Sought: the share of Rh replaced by V that brings the lattice parameter a of Rh (fcc) to 3.7767 Å, within 0.0006 Å. Each run uses PBEsol in the unnamed code. The available settings are 0, 3.7, 6.25 and 12.5 %. No other setting can be run.

Starting at 12.5 %, the result is 3.7678 Å. The opening run, at the extreme setting, gave a value below the target. That leaves settings on a single side, and 3.7 % came next, with a result of 3.7763 Å. This is within the tolerance. The search is complete after two runs.